At which pressure does the change in volume per atom of Ni2CuSn (F-43m) reach −1.40 %, within 0.20 %? Calculations with PBE in GPAW 26.7.0 answer this. We can run at 2, 4, 6 and 8 GPa and at no other setting.

A first calculation at 8 GPa yields −4.72 %. With the first run at an extreme setting and its value too low, the search can only continue to one side. 6 GPa gives −3.66 %. From a straight line through the last two runs, the estimate is 1.7 GPa. The run at 2 GPa, nearest to it, gives −1.31 %. This lies close enough to the target of −1.40 %, and the search is complete after three runs.